Question: which biaxial strain in the (0001) plane gives InAlSb2 (R3m) a band gap of 1.02 eV, within 0.01 eV? It is answered by runs with HSE06@PBE in GPAW. All structures come from an earlier relaxation with PBEsol, a different method. The setting must be one of -0.75, 0, +0.75 and +1.5 %, as no other runs are possible.

To begin, 0 % is tried, giving 1.06 eV. The result lies above the target. To find the direction, a second run is made at +0.75 %: 1.02 eV. The search therefore ends here, after two runs, with a result close enough to 1.02 eV.